The question is at which share of Co replaced by Pt the lattice parameter c of Co5Ru2Si2Ge2 (P3m1) reaches 10.8937 Å, within 0.1000 Å. It is answered by MACE-MPA-0 calculations in MACE. The runs are restricted to 0, 20, 60, 80 and 100 %.

A first run at 80 % gives 11.6437 Å.

Too high a value is found, but one run does not show the direction. A second run at 60 % gives 11.1941 Å.

Since the last step was in the right direction but too small, 20 % is calculated next, yielding 10.5806 Å.

Since no setting lies between 20 % and 60 %, and neither of their results is within the tolerance of the target, the search stops here. The target of 10.8937 Å is bracketed by the two results. The closest result is 11.1941 Å, at 60 %, and a straight-line estimate gives about 40 % for 10.8937 Å.